## Selection of crystals of two elements by density

The aim was to find which of 12 crystals of two elements had a density of 13.29 g/cm³, within 0.50 g/cm³. The density was calculated for one candidate at a time with PBEsol in VASP 6.6.1.

The mean atomic mass was available for all candidates before the search and is shown in the following table.

\begin{tabular}{lr}
\hline
candidate & mean atomic mass (u) \\
\hline
Ru3W (Pmmm) & 121.76 \\
MgCl2 (rutile) & 31.74 \\
Si3P4 (P6\_3/m) & 29.74 \\
Ge7C (Amm2) & 65.05 \\
Ba3Sr (Fm-3m) & 124.90 \\
Pb2O3 (Cmcm) & 92.48 \\
AlSb (Pa-3) & 74.37 \\
La2O3 (R-3) & 65.16 \\
Ta3Pd2 (I4/mmm) & 151.14 \\
In2Cu (C2/m) & 97.73 \\
BeAu (P2\_13) & 102.99 \\
Li3Ag (I4/mmm) & 32.17 \\
\hline
\end{tabular}

For crystals of two elements, earlier results indicated that the density is mostly higher where the mean atomic mass is higher. This was used to pick candidates.

Pb2O3 was taken as the first candidate. Its density was 10.14 g/cm³. The value fell short of the target, so the search moved to a higher mean atomic mass, taking Ru3W (121.76 u). It gave 14.47 g/cm³. A straight line through the last two results put the target at a mean atomic mass of about 113.78 u. Of the crystals left, BeAu came nearest (102.99 u), and it gave 13.54 g/cm³. The search ended here, since this crystal was the one being looked for.